The question here is simple: which biaxial strain in the (100) plane gives GeS2 (I-42d) a band gap of 4.408 eV, to within 0.005 eV? We answer it step by step with DD-RSH-CAM calculations in VASP. The crystal structures used here had already been relaxed with HSE06, which is a different method. Each calculation has to use one of the settings listed here: -1, 0, +1 and +2 %.

The first run, at 0 %, gives 4.466 eV.

The value is too high, but with only one run we do not yet know which direction to take. A second run at +2 % gives 4.504 eV.

We moved in the wrong direction. Going to the other side, at -1 %, gives 4.410 eV.

This lies within the tolerance, so the search is finished after three runs.